This section determines, by r2SCAN calculations in the unnamed plane-wave code, the pressure for which the mean nearest-neighbour distance of Sb2O5 (P2_1/c) is 1.934 Å, within 0.001 Å. Results may be obtained at 0, 2.5, 5 and 10 GPa, but not at intermediate or other settings.

At 0 GPa, the first run yields 1.939 Å. At this stage the result was too high. It is known that pressure usually brings the atoms closer together. Accordingly, the search moved to 2.5 GPa, where the calculated value was 1.934 Å. This satisfies the tolerance. In total the search comprised two runs.